# Going through crystals that contain nickel to match a Fermi velocity

Here we have 8 crystals that contain nickel, and we want the one whose Fermi velocity is 2.71 ×10⁵ m/s, give or take 0.08 ×10⁵ m/s. The Fermi velocity of each candidate gets calculated with PBEsol in SIESTA, one after the other.

Earlier calculations have the volume per atom for all the candidates, listed below.

| candidate | volume per atom (Å³) |
|---|---|
| Ti2NiRh (P4/mmm) | 13.8 |
| NiCu (Pmmn) | 10.8 |
| NiAg2Pd (Pmmm) | 14.6 |
| NiPdSi (half-Heusler) | 13.7 |
| Ni2TeSe (P-6m2) | 16.3 |
| InNiSn (half-Heusler) | 19.5 |
| Fe2NiCu (Cm) | 11.1 |
| NiPdPtRu (Pmmm) | 13.4 |

We can lean on earlier results here. For crystals that contain nickel, a larger volume per atom mostly comes with a higher Fermi velocity.

We start with Ni2TeSe, whose Fermi velocity comes out as 4.15 ×10⁵ m/s.

The result exceeds the target, and the search turns to a smaller volume per atom. The choice is NiAg2Pd, at 14.6 Å³, which yields 3.07 ×10⁵ m/s.

A straight line through the last two results puts the target at a volume per atom of about 14.0 Å³. Of the candidates left, Ti2NiRh is nearest, at 13.8 Å³, and gives 2.76 ×10⁵ m/s.

That matches 2.71 ×10⁵ m/s, so the search ends here after three runs.